For CdSnO3 (C2/m), we are looking for the biaxial strain in the (001) plane that gives a band gap of 0.552 eV within 0.005 eV. Each run is a WC calculation in FLEUR. Before these calculations, we relaxed all structures with r2SCAN. Only -3, -2, -1 and 0 % are open to us as settings for the runs.

We started at 0 % and got 0.644 eV. A value that is too high from the very end of the range narrows things down to one side. Our next run therefore used −2 %, and it returned 0.591 eV. A straight line through the last two runs reaches the target at about −3.5 %. The nearest setting we can use is −3 %, which gives 0.550 eV. That is within the tolerance, so the search ends here after three runs.

The runs above are summed up in the table that follows, in the order we ran them.

| strain (%) | band gap (eV) |
|---|---|
| 0 | 0.644 |
| −2 | 0.591 |
| −3 | 0.550 |